**Matching a required band gap within crystals that contain oxygen**

Which of 8 crystals that contain oxygen has a band gap of 6.0 eV within 0.1 eV? Candidates are calculated one at a time with HSE06 in Quantum ESPRESSO. Structural relaxation was done separately, with PBEsol, prior to these calculations.

For guidance, the already known mean atomic mass of the candidates is tabulated below.

| candidate | mean atomic mass (u) |
|---|---|
| Ba2ScNbO6 (Fm-3m) | 50.85 |
| TiSiO4 (F-43m) | 23.32 |
| SrTiO3 (I4/mcm) | 36.70 |
| ZrO2 (Pnma) | 41.07 |
| LiNbO3 (C2/m) | 29.57 |
| Cs2O (rutile) | 93.94 |
| ScAlSi2O7 (C2) | 21.83 |
| Ta2NbVO10 (Cm) | 47.55 |

Among crystals that contain oxygen, mean atomic mass and band gap mostly move in opposite directions in earlier results: a higher mean atomic mass goes with a smaller band gap. The search uses this.

1. The first candidate is SrTiO3, with a band gap of 3.4 eV.
2. Since the value falls short of the target, ScAlSi2O7 is chosen next for its lower mean atomic mass of 21.83 u. Result: 6.7 eV.
3. From a straight line through the two latest results, the target corresponds to a mean atomic mass of about 24.98 u. The next candidate is TiSiO4, at 23.32 u, with a result of 5.9 eV.

This crystal meets the target of 6.0 eV within tolerance. The search ends after three runs.